Finding the biaxial strain in the (100) plane at which Si (Cmcm) has a desired density

To establish the biaxial strain in the (100) plane at which the density of Si (Cmcm) equaled 2.21 g/cm³ to within 0.01 g/cm³, a series of spline MEAM calculations was run in LAMMPS. Only the settings -3, -1.5, 0, +1.5 and +3 % were available for the calculations.

A first calculation was performed at +3 % and yielded 2.13 g/cm³. It is known that stretching a crystal usually lowers its density. As the current value was too low, +1.5 % was tried next and yielded 2.18 g/cm³. A linear estimate from the last two runs placed the target near +0.6 %. The run at 0 %, the closest available setting, yielded 2.22 g/cm³. With this value within the tolerance, the search ended.